Calculations with PBE in ABINIT were made one candidate at a time to find which of 9 crystals that contain titanium had an effective electron mass of 0.54 mₑ, with a tolerance of 0.10 mₑ.

Values of the minimum direct gap, known for each candidate from earlier work, are given in the table below.

| candidate | structure | minimum direct gap (eV) |
|---|---|---|
| Ti2N2O | Cmc2_1 | 2.169 |
| ZrHfTi2O8 | P-1 | 2.140 |
| ZrHfTi2O8 | I-4 | 3.351 |
| TiGeO3 | cubic perovskite | 2.159 |
| SrTiO3 | cubic perovskite | 2.232 |
| TiSiO4 | F-43m | 4.257 |
| Zr2HfTiO8 | I-42m | 3.596 |
| TiO2 | I4_1/amd | 2.418 |
| TiSnPb2O6 | Pmm2 | 1.924 |

The selection was guided by earlier results for crystals that contain titanium, in which the effective electron mass was mostly larger where the minimum direct gap was larger. A first calculation, for TiSiO4, gave an effective electron mass of 3.83 mₑ. The result exceeded the target, and a candidate with a smaller minimum direct gap was chosen, SrTiO3 at 2.232 eV. This gave 0.58 mₑ. This crystal was therefore the one sought, and the search ended after two runs.